### Selection by formation energy among crystals of space group F-43m

The task is to find which of 10 crystals of space group F-43m has a formation energy of -2.3595 eV/atom, within 0.1000 eV/atom. The formation energy is calculated for one candidate at a time with RPBE in SIESTA.

As a guide, the mean atomic mass of each candidate is tabulated below.

```
candidate	mean atomic mass (u)
ZnAl4CdO8	29.6
Al5AgTe8	90.3
Ni2AgSn	86.0
Li2AgSn	60.1
Al5AgSe8	62.5
Al5AgS8	35.7
HfSiO4	45.1
BaSrHfTiO6	54.7
CsRbPtCl6	69.6
KNaNbSbO6	37.3
```

The choice is guided by a trend seen in earlier results for crystals of space group F-43m: where the mean atomic mass is higher, the formation energy is mostly higher as well.

First, Li2AgSn was calculated, giving -0.3392 eV/atom. Too high. Following the rule of thumb, ZnAl4CdO8 was chosen next for its lower mean atomic mass of 29.6 u, and it gave -2.3730 eV/atom. This identifies the crystal in question, and no further candidates were examined.